The task: find, among 13 crystals that contain nitrogen, a crystal whose density equals 12.756 g/cm³ to within 0.400 g/cm³. LAK calculations in VASP handle one candidate at a time. For each candidate, the mean atomic mass is already known:

\begin{tabular}{lrr}
\hline
candidate & structure & mean atomic mass (u) \\
\hline
Ta5NbN6 & P-6 & 90.14 \\
YSc2N3 & I4/mmm & 36.81 \\
AlIn2N3 & P-3m1 & 49.77 \\
ScAl3N4 & P-43m & 22.74 \\
TaNbN2 & P3m1 & 75.47 \\
InB2PN2 & P3m1 & 32.57 \\
HfMo2CN2 & P3m1 & 68.40 \\
Ga3AlN4 & Cm & 36.52 \\
Hf4BN3 & Pm-3m & 95.85 \\
Ti3NbMoN5 & I4mm & 40.25 \\
BN & zinc blende & 12.41 \\
Al5BN6 & P3m1 & 19.15 \\
ZnSiN2 & P3m1 & 30.37 \\
\hline
\end{tabular}

To choose candidates, we use a trend from earlier results: among crystals that contain nitrogen, a higher mean atomic mass mostly comes with a higher density.

A first calculation for TaNbN2 yields 9.351 g/cm³.

We need a higher mean atomic mass and take Hf4BN3, with 95.85 u. It returns 12.946 g/cm³.

The result satisfies the target 12.756 g/cm³, so the search ends here. It takes two runs.